## Finding a crystal with a chosen effective electron mass among crystals of two elements

Among 9 crystals of two elements, one is sought whose effective electron mass is 0.51 mₑ within 0.02 mₑ. Calculations with PBEsol in the unnamed plane-wave code are run on one candidate after another. From earlier calculations, we already know the band gap of every candidate. The table lists them.

| candidate | band gap (eV) |
|---|---|
| Si3N4 (P31c) | 4.6 |
| V2O5 (P2_1/c) | 1.5 |
| MgTe3 (P-42_1m) | 0.4 |
| Ge3C5 (P-43m) | 1.2 |
| SnC (P3m1) | 0.8 |
| Si3N4 (P6_3/m) | 4.2 |
| Nb2O5 (I4/mmm) | 1.0 |
| SrF2 (Pnma) | 7.2 |
| NaH (rock salt) | 3.6 |

Earlier results for crystals of two elements show that those with a larger band gap mostly have a larger effective electron mass. We use this to choose the next candidate.

For SnC, the first candidate, the calculation gives 0.09 mₑ.

That is too low, so next is a crystal with a larger band gap. This is Si3N4 (P31c), at 4.6 eV, and it gives 0.69 mₑ.

By a linear estimate, the target needs a band gap of about 3.5 eV. Among the remaining crystals, NaH is closest at 3.6 eV. Its result is 0.46 mₑ.

The linear estimate is a band gap of about 3.8 eV. Si3N4 (P6_3/m), whose band gap is 4.2 eV, comes nearest and gives 0.50 mₑ.

This is the one. No further candidates are needed.